Among 11 oxygen-doped crystals that contain nitrogen, one with a maximum gap near the Fermi level of 0.64 eV, within 0.10 eV, is sought. Candidates are calculated one at a time with PBEsol in Quantum ESPRESSO. Earlier calculations give the change in volume per atom of each candidate, as listed below.

| candidate | crystal structure | defect | change in volume (%) |
|---|---|---|---|
| GaN | wurtzite | O-doped, −0.75% biaxial strain in the (0001) plane, cell of 36 atoms | 0.7 |
| GaInN2 | P3m1 | O-doped, +1% biaxial strain in the (0001) plane, cell of 36 atoms | 0.5 |
| YSc2AlN4 | Cm | O-doped, cell of 32 atoms | -0.7 |
| AlGa5N6 | Cm | O-doped, cell of 36 atoms | 1.2 |
| Sc2AlInN4 | I4/mmm | O-doped, cell of 32 atoms | 0.0 |
| Ga3InN4 | P3m1 | O-doped, cell of 32 atoms | 0.3 |
| GaAlN2 | P-4m2 | O-doped, cell of 32 atoms | 0.9 |
| LaBN2 | P-1 | O-doped, cell of 24 atoms | -0.2 |
| Si3N4 | I-43d | O-doped, cell of 28 atoms | 0.8 |
| AlN | rock salt | O-doped, cell of 32 atoms | 2.0 |
| Si2GeN4 | Cc | O-doped, cell of 28 atoms | 1.2 |

The choice rests on earlier results for oxygen-doped crystals that contain nitrogen, in which a larger change in volume per atom mostly comes with a larger maximum gap near the Fermi level.

O-doped AlN comes first. Its maximum gap near the Fermi level is 4.15 eV. Too high, so the search moves to a smaller change in volume per atom. O-doped Sc2AlInN4, at 0.0 %, gives 0.71 eV. Its result matches the target of 0.64 eV within the tolerance, and the search stops after two runs.